This search looks for the pressure that brings the maximum zone-centre phonon frequency without LO shift of FeNi (CsCl type) to 292.88 cm⁻¹ within 1.00 cm⁻¹. All runs use EAM in LAMMPS. Runs are possible at 0, 2.5, 5 and 7.5 GPa only, so the answer has to be one of these settings.

Starting at 0 GPa, the calculation gives 264.75 cm⁻¹. Starting at the edge of the range produced a result that was too low. The search therefore continues on the one remaining side with 2.5 GPa, for which the calculation gives 274.44 cm⁻¹. According to a straight line through the two latest runs, the target should be met near 7.3 GPa. The nearest setting, 7.5 GPa, gives 293.01 cm⁻¹. This is within the tolerance, and the search ends after three runs.